At which biaxial strain in the (001) plane the band gap of Si3GeO8 (C2) comes to 4.72 eV, within 0.01 eV, is settled here by calculations with LDA in Quantum ESPRESSO. The crystal structures had been relaxed beforehand with r2SCAN. Only the settings -2.4, -1.2, 0, +1.2 and +2.4 % were available for the runs.

Starting at -1.2 %, the calculation gives 4.77 eV.

This is too high, and a single run does not show which way to go, so a second run is made at +1.2 %. It gives 4.72 eV.

The tolerance is satisfied at this point, which concludes the search.